## Screening crystals that contain niobium by elastic constant C33

An elastic constant C33 of 251.0 GPa, within 7.0 GPa, is wanted from one of 9 crystals that contain niobium. Calculations with SevenNet-0+D3(BJ) in SevenNet test the candidates one after another. The formation energy of every candidate is known from earlier calculations. The table lists them.

<table>
<tr><th>candidate</th><th>formation energy (eV/atom)</th></tr>
<tr><td>ScNbAs2 (P-6m2)</td><td>-0.9681</td></tr>
<tr><td>NbCuO3 (R-3c)</td><td>-1.8296</td></tr>
<tr><td>NbSbN2Cl2 (R3m)</td><td>-0.6516</td></tr>
<tr><td>KLiTaNbS6 (R3)</td><td>-1.0382</td></tr>
<tr><td>LiNbO3 (R3c)</td><td>-2.5482</td></tr>
<tr><td>Na2TaNbO6 (R3)</td><td>-2.6102</td></tr>
<tr><td>KLiNb2O6 (R3)</td><td>-2.4839</td></tr>
<tr><td>NaNbS3 (R3c)</td><td>-0.9782</td></tr>
<tr><td>YNbSi2O8 (I-4)</td><td>-2.9135</td></tr>
</table>

In crystals that contain niobium, a higher formation energy tends to come with a lower elastic constant C33. Earlier results show this, and it steers the next pick. First comes NaNbS3, with a result of 62.8 GPa. Since the value is too low, the next candidate has a lower formation energy. That is YNbSi2O8, with -2.9135 eV/atom. Its result is 254.5 GPa. The target was 251.0 GPa, and this crystal meets it. We stop after two runs.